We calculate the minimum direct gap of MoSe2 (R3m) with LDA in FLEUR at several values of the strain along [1-100] under uniaxial stress until it equals 1.527 eV within 0.004 eV. Before these calculations, the structures were relaxed using HSE06+D3. Runs are possible only at 0, +0.5, +1 and +1.5 %.

The run at 0 % comes out at 1.579 eV.

With the extreme setting the value is too high, which leaves settings on one side only. +1 % comes next and gives 1.529 eV.

This is within the tolerance of the target, so the search ends.